Here 13 crystals of space group P6/mmm are screened for a density of 12.046 g/cm³, within 0.700 g/cm³. The density of each candidate is computed separately with RPBE in the unnamed plane-wave code.

The table below gives the known mean atomic mass for every candidate.

```
candidate  mean atomic mass (u)
Al                        26.98
Co                        58.93
Rh                       102.91
Lu                       174.97
K                         39.10
Mn                        54.94
Os                       190.23
Cd                       112.41
B                         10.81
Pt                       195.08
In                       114.82
Ag                       107.87
Ti                        47.87
```

For crystals of space group P6/mmm, earlier results link mean atomic mass and density. Those with a higher mean atomic mass mostly have a higher density. This relation guides the choice. Beginning with Mn, the calculated density is 8.281 g/cm³. A result that is too low calls for a higher mean atomic mass. The candidate Rh has 102.91 u. It yields 11.584 g/cm³. The target was 12.046 g/cm³, and this result lies within the tolerance. This crystal is therefore the one that was sought.